This search concerns Y2TeSe2 (I-4m2) and its minimum direct gap. The target is 0.38 eV, with a tolerance of 0.02 eV. The setting to vary is the pressure, and the runs use PBEsol in GPAW. We can run calculations at the following settings only: 0, 2, 4 and 6 GPa.

The first setting tried is 0 GPa. The calculation gives 0.61 eV.

With the starting setting at the edge of what is available and its result above the target, the search can only proceed in one direction. It moves to 4 GPa, where the calculation returns 0.38 eV. The result falls inside the tolerance. The search is complete.